## Matching a wanted mean nearest-neighbour distance within a set of crystals of space group Pmm2

Which of 16 crystals of space group Pmm2 has a mean nearest-neighbour distance of 2.6844 Å, within 0.0400 Å? We calculate the mean nearest-neighbour distance one candidate at a time with MACE-MPA-0 in MACE 0.3.16. The mean atomic masses of all candidates are available beforehand and listed here:

| candidate | mean atomic mass (u) |
|---|---|
| Ba2TiPbO6 | 63 |
| Sr2TiSnO6 | 44 |
| ZnPbSeS | 96 |
| TiCo2RuSi8 | 41 |
| TiMoSnC | 69 |
| TaNb3Sb4 | 118 |
| Ti2Al3Ni | 39 |
| Al3GaAsP3 | 40 |
| Si2GeSn | 62 |
| CsRb5Au2Ge8 | 96 |
| RbYTeO | 79 |
| SrTi2PbO6 | 49 |
| HfFeCoNi | 88 |
| RbLiTa2O6 | 55 |
| LuYZr2Hf4 | 145 |
| Ga4BiSb3 | 107 |

The choice is guided by earlier results for crystals of space group Pmm2, where a higher mean atomic mass mostly went along with a larger mean nearest-neighbour distance.

1. The calculation for TiCo2RuSi8, our first candidate, gives a mean nearest-neighbour distance of 2.3254 Å.
2. That's too low, so next is a crystal with a higher mean atomic mass: TiMoSnC, at 69 u. It gives 2.1697 Å.
3. TiMoSnC does not follow the rule of thumb: its result lies further from the target. Other things besides the mean atomic mass matter, and the search continues. Because the result is too low, TaNb3Sb4 is calculated next. Its mean atomic mass of 118 u is higher, and it yields 2.8061 Å.
4. A linear estimate based on the last two results gives a mean atomic mass of about 109 u. The closest remaining candidate, Ga4BiSb3 with 107 u, gives 2.6948 Å.

The result is close enough to 2.6844 Å, so we have found the crystal we were after.